### The density of crystals that contain germanium: a search for a given value

Among 13 crystals that contain germanium, a crystal with a density of 5.658 g/cm³, within 0.300 g/cm³, was sought. Candidates were calculated one after another with PBE in the unnamed plane-wave code. The search made use of the mean atomic mass, known for every candidate, as listed in the following table.

```
candidate  structure  mean atomic mass (u)
Ge4As          Pm-3m                  73.1
TaW6Ge          P4mm                 169.6
TaPtGe4       P6/mmm                 111.1
Ge2Sb      CdI2 type                  89.0
Ge3SnSe4      P4/mmm                  81.6
ZrHf2Ge3        Cmcm                 111.0
GeSn2N2         C2/m                  67.6
GeSnP6           R3m                  47.1
GeSn3Te4         R3m                 117.4
CaGe4N         P-43m                  57.4
Ga2Ge         I4/mmm                  70.7
SiGe5          F-43m                  65.2
Si6Ge           C2/m                  34.4
```

In selecting candidates, I relied on the trend found earlier for crystals that contain germanium: those with a higher mean atomic mass mostly showed a higher density. Starting with TaW6Ge, the density was found to be 17.394 g/cm³. As the result lay above the target, SiGe5 was taken next for its lower mean atomic mass of 65.2 u, and it gave 3.320 g/cm³. A linear estimate from the last two results put the target near a mean atomic mass of 82.5 u. The closest remaining candidate was Ge3SnSe4 (81.6 u), which gave 5.622 g/cm³. This crystal met the target within the tolerance, which concluded the search after three runs.